### Selecting from point defects in crystals that contain phosphorus by change in volume per atom

Runs with PET-OMat-S+D3(BJ) in UPET are used to find a crystal with a change in volume per atom of 0.562 %, within 0.100 %. There are 15 point defects in crystals that contain phosphorus to choose from, and they are calculated one at a time. The following table gives the distance to the site's neighbours of each candidate. The values come from earlier calculations.

\begin{tabular}{lrrr}
\hline
candidate & crystal structure & defect & mean distance to neighbours (Å) \\
\hline
AlGa5As3P3 & Cm & Si-doped, cell of 36 atoms & 2.3554 \\
InB3Sb2P2 & R3m & Sn-doped, cell of 32 atoms & 2.4388 \\
Ga6As5P & P3m1 & Be-doped, cell of 36 atoms & 2.2566 \\
Al3Ga4As6P & R3m & 25\% Ge & 2.4125 \\
Ga2In3P5 & I-4m2 & 10\% Te & 2.7576 \\
Al5In2As4P3 & R3m & Sn-doped, cell of 42 atoms & 2.6192 \\
Ga7SbAs3P3 & Imm2 & Si-doped, cell of 28 atoms & 2.3454 \\
Al2GaB3P3N3 & P-62m & Si-doped, cell of 36 atoms & 1.6989 \\
Ga6AsP5 & P3m1 & 20\% Si & 2.4384 \\
Ga2AsP & Pmn2\_1 & Si-doped, cell of 32 atoms & 2.3637 \\
Al6SbAsP4 & Cm & S-doped, cell of 36 atoms & 2.4391 \\
Al5As2P3 & R3m & Ge-doped, cell of 40 atoms & 2.4407 \\
Al4SbAs2P & Pm & Ge-doped, cell of 32 atoms & 2.4325 \\
Al3As2P & I-4m2 & Ge-doped, cell of 30 atoms & 2.4193 \\
NaSrIn3P4 & P-43m & Cd-doped, cell of 36 atoms & 2.5469 \\
\hline
\end{tabular}

Within point defects in crystals that contain phosphorus, the change in volume per atom is mostly larger where the distance to the site's neighbours is larger. This rule from earlier results directs the search. The first candidate is Sn-doped Al5In2As4P3. Its change in volume per atom comes out as 1.938 %. Too high a value calls for a smaller distance to the site's neighbours. The next candidate is Ge-doped Al3As2P, at 2.4193 Å. The result is −0.033 %. A linear estimate gives about 2.4796 Å for the distance to the site's neighbours. Among the remaining crystals, Ge-doped Al5As2P3 at 2.4407 Å is nearest. It gives 0.245 %. The value is below the target. The next candidate should have a larger distance to the site's neighbours. Cd-doped NaSrIn3P4 has 2.5469 Å, and it gives 0.600 %. The tolerance is met. The search ends after four runs.